### Pressure as a control on the volume per atom of HfTiIr2Si4 (Pm)

This section traces a search for the pressure at which the volume per atom of HfTiIr2Si4 (Pm) equals 14.54 Å³, within 0.02 Å³, based on PBEsol calculations performed in VASP. It should be kept in mind that the calculations were restricted to 0, 1.5, 3, 4.5 and 6 GPa.

We begin at 6 GPa, where the calculation yields 14.08 Å³. The current value is too low, and the physics offers a clear guide here: pressure lowers the volume per atom. Following this, the search turns to 3 GPa, where the value is 14.29 Å³.

The last two runs, joined by a straight line, point to roughly -0.6 GPa. At 0 GPa, the closest setting available, the value is 14.53 Å³. With 14.53 Å³ at 0 GPa, the target is met, and the search is complete after three runs.